LiAlO2 (P4_12_12): adjusting the thickness of a film with (001) faces to obtain a set minimum direct gap

For LiAlO2 (P4_12_12), the thickness of a film with (001) faces was varied to bring the minimum direct gap to 5.8 eV, within 0.1 eV. Each run was a PBE0@PBE calculation in GPAW. The atomic positions and cell shapes came from an earlier relaxation with PBEsol. The only settings at which runs could be carried out were 4.7, 7.8, 11 and 14.1 Å.

The search began at 14.1 Å, with a result of 6.4 eV. The value from the first run was too high, and that run had been made at one end of the range of settings. This left only settings on one side, and of these 7.8 Å was run next, giving 6.2 eV. The direction was right but the step was too small. A run further on, at 4.7 Å, gave 5.9 eV. This result was close enough to the target of 5.8 eV, and the search was stopped after three runs.

The table below gives every run that was made, in the order in which it was done.

| thickness (Å) | minimum direct gap (eV) |
|---|---|
| 14.1 | 6.4 |
| 7.8 | 6.2 |
| 4.7 | 5.9 |